**Finding the biaxial strain in the (001) plane at which EuTiO3 (I4/mcm) reaches a given density**

Consider EuTiO3 (I4/mcm). Calculations with LDA in the unnamed code are used to find the biaxial strain in the (001) plane at which its density equals 7.10 g/cm³, to within 0.02 g/cm³. Only the settings -1.2, 0, +1.2 and +2.4 % are open to calculation, so the search proceeds over this list alone.

At 0 %, the starting point, the result is 7.34 g/cm³.

At this stage the value is too high. It is known that stretching a crystal usually lowers its density, and so the setting +1.2 % should bring the value closer to the target. The run gives 7.23 g/cm³.

A linear estimate from the last two points puts the target at roughly +2.6 %, so the next run is at +2.4 %, the nearest setting we can use. It yields 7.11 g/cm³.

So +2.4 % is the answer, with a value of 7.11 g/cm³, reached after three runs.